Worked example: which of the crystals of three elements has the wanted minimum direct gap

Exercise: search 14 crystals of three elements for a minimum direct gap of 4.16 eV. The tolerance is 0.20 eV. We calculate one candidate at a time with PBEsol in GPAW. Before these calculations, all structures had been relaxed with PBE.

For all candidates, the mean atomic mass is known in advance. The values are as follows.

| candidate | structure | mean atomic mass (u) |
|---|---|---|
| InTlTe2 | I4/mcm | 144 |
| Tl6TeO6 | R-3 | 112 |
| ZrSiO4 | P-3m1 | 31 |
| LiInTe2 | I-42d | 94 |
| MgCdTe2 | R3m | 98 |
| AlInO3 | I4/mcm | 38 |
| Si2GeO6 | C222 | 25 |
| NaBiS2 | Fdd2 | 74 |
| NbAlO4 | C2/m | 31 |
| Cs2RbF3 | I4/mmm | 68 |
| MgCdSe2 | P3m1 | 74 |
| BaCd2P2 | P-3m1 | 85 |
| CsAgO | I4/mmm | 86 |
| Si3GeO8 | C2/m | 24 |

Earlier results for crystals of three elements show a trend. Those with a higher mean atomic mass mostly have a smaller minimum direct gap. We use this to guide the choice.

We start with Si2GeO6. The calculation gives 4.49 eV. We are above the target. We therefore move to a higher mean atomic mass. The candidate ZrSiO4 has 31 u and gives 4.06 eV. The result agrees with the target 4.16 eV within the tolerance. The search ends with this crystal after two runs.